# The density of crystals of space group R3m and the selection of a candidate

This section seeks, among 14 crystals of space group R3m, one whose density is 7.530 g/cm³ within 0.200 g/cm³. Each candidate is calculated in turn with PBEsol in CP2K. For all candidates, the known mean atomic mass is given in the following table.

\begin{tabular}{lr}
\hline
candidate & mean atomic mass (u) \\
\hline
CdPbTeSe & 131.55 \\
SiSn & 73.40 \\
Si2GeC & 35.20 \\
Zn4CdSe2S3 & 62.81 \\
Nb5Ge2SnC2 & 75.25 \\
Si3C7 & 16.83 \\
SrZrHfPbO6 & 66.05 \\
HfNbC & 94.47 \\
AlIn4N5 & 55.63 \\
HfVN2 & 64.36 \\
CdPbP2 & 95.39 \\
ZrHfAl4C5 & 39.79 \\
TaNbSiC & 78.49 \\
KBrO3 & 33.40 \\
\hline
\end{tabular}

Earlier results for crystals of space group R3m show that those with a higher mean atomic mass mostly have a higher density. This guides the choice among the candidates.

First, CdPbP2 is calculated, giving a density of 5.753 g/cm³.

Too low a result points to a higher mean atomic mass, and CdPbTeSe, at 131.55 u, is calculated next, yielding 7.657 g/cm³.

This crystal is therefore the one that was sought.